Finding the biaxial strain in the (010) plane that gives ZrHf2TiO8 (Pm) the minimum direct gap we want

We now use VASP and PBEsol to find out at what biaxial strain in the (010) plane the minimum direct gap of ZrHf2TiO8 (Pm) comes to 2.968 eV, allowing a tolerance of 0.010 eV. We are limited to a fixed set of settings here, namely 0, +1.5, +3 and +4.5 %, so no other values can be chosen.

Starting at 0 %, we obtain 3.033 eV. Our first run sat at one end of the range of settings, and the value it gave was too high. The only way forward is towards the other end, so we try +1.5 % next and obtain 2.969 eV. This is near enough to 2.968 eV, so we stop after two runs.